### Screening of crystals of two elements for a specified formation energy

Among 14 crystals of two elements, a crystal with a formation energy of -1.9207 eV/atom, within 0.0900 eV/atom, was sought by calculating the formation energy of one candidate after another with PBEsol+D3(BJ) in SIESTA. The table below lists the candidates together with their volume per atom, taken from earlier calculations.

| candidate | structure | volume per atom (Å³) |
|---|---|---|
| ZnO | wurtzite | 11.591 |
| Sn3N4 | P6_3/m | 16.647 |
| InSb | zinc blende | 34.007 |
| SiC | zinc blende | 10.310 |
| CdF2 | P3_121 | 12.598 |
| AlSb | zinc blende | 28.737 |
| Na2O | rutile | 15.938 |
| SiC | P6_3mc | 10.308 |
| GaSb | zinc blende | 28.162 |
| CdF2 | rutile | 15.160 |
| RbF | rock salt | 21.083 |
| SiC | wurtzite | 10.316 |
| Li2O | rutile | 9.088 |
| SiSn3 | P-4m2 | 30.314 |

The choice was guided by earlier results for crystals of two elements, in which a larger volume per atom usually accompanied a higher formation energy. The first candidate is Na2O, whose formation energy comes out as -1.3323 eV/atom. As the value is above the target, ZnO is chosen next for its smaller volume per atom of 11.591 Å³, and it gives -1.5476 eV/atom. The value being too high, the search turns to Li2O, which has a smaller volume per atom (9.088 Å³). Its calculated value is -1.9469 eV/atom. This crystal is therefore the one that was sought, and the search ended there.